In this search, the setting that changes is the biaxial strain in the (001) plane, and the goal is an in-plane stress of -4.436 GPa for Sr2TiNbO6 (P4/mmm), within 0.400 GPa. All runs use PBEsol in SIESTA. The calculations can only be carried out at a fixed set of settings, namely -1, -0.5, +0.5 and +1 %.

The search opens at +0.5 %, with a result of 2.139 GPa.

With the current result too high, physics offers a clear hint: more stretching needs more tensile stress. Following that hint, the search moves to -0.5 %, which gives -2.219 GPa.

The last two points, joined by a straight line, suggest about -1.01 %. So the next run is at -1 %, the nearest setting, with a result of -4.484 GPa.

That result lies within the tolerance, and the search ends here, after three runs.